Search over share of P replaced by As for a wanted lattice parameter b of B2PN (Cm)

Calculations with GFN1-xTB in tblite 0.8.0 determine the share of P replaced by As that brings the lattice parameter b of B2PN (Cm) to 2.984 Å within 0.005 Å. Calculations can be run at 0, 33.3, 66.7 and 100 % and at no other settings.

At 100 % the value is 3.002 Å.

66.7 % is tried next, as the first run, made at the outermost setting, came out too high and left settings on one side only. Result: 2.981 Å. The search is complete after two runs, as this result lies within tolerance.